Which of 13 crystals that contain zirconium has a formation energy of −0.514 eV/atom, within 0.100 eV/atom? To find out, the formation energy is calculated with PBE in VASP for one candidate at a time. Values of the mean nearest-neighbour distance, known from earlier calculations, are available for all candidates and are gathered below.

| candidate | mean nearest-neighbour distance (Å) |
|---|---|
| SrZr2PbO6 (Cm) | 2.1361 |
| Zr2TiSiO8 (Cmmm) | 1.9041 |
| LiZr2PO6 (P4/mmm) | 2.2004 |
| Ba2ZrVS6 (P-3m1) | 2.6112 |
| ZrPbS3 (P4mm) | 2.5288 |
| ZrNbSi2 (Pmc2_1) | 2.5545 |
| ZrTa4C5 (Immm) | 2.2416 |
| KZrCuS3 (Cmcm) | 2.5043 |
| Zr3CN2 (P-3m1) | 2.3018 |
| ZrAl8 (I4/mmm) | 2.8500 |
| ZrHf2BC2 (P3m1) | 2.3422 |
| ZrHf2Ti2N5 (I4/mmm) | 2.1485 |
| Zr3AlCo8 (R3m) | 2.5225 |

Among crystals that contain zirconium, a larger mean nearest-neighbour distance has mostly gone together with a higher formation energy in earlier results, and the search makes use of this.

The first candidate is Zr2TiSiO8, whose formation energy comes out at −3.007 eV/atom.

The result lies below the target. The next candidate therefore has a larger mean nearest-neighbour distance, namely Ba2ZrVS6 at 2.6112 Å, and gives −1.558 eV/atom.

With the last value too low, ZrAl8 is taken next, as its mean nearest-neighbour distance (2.8500 Å) is larger. The calculation yields −0.117 eV/atom.

In this case the search yields no crystal that meets the requirement. According to the calculations and the rule that directed the choice of candidates, the mean nearest-neighbour distance sought lies between 2.6112 Å and 2.8500 Å. None of the untried crystals has a value there. The closest of the results, −0.117 eV/atom, was obtained for ZrAl8 in the course of three runs.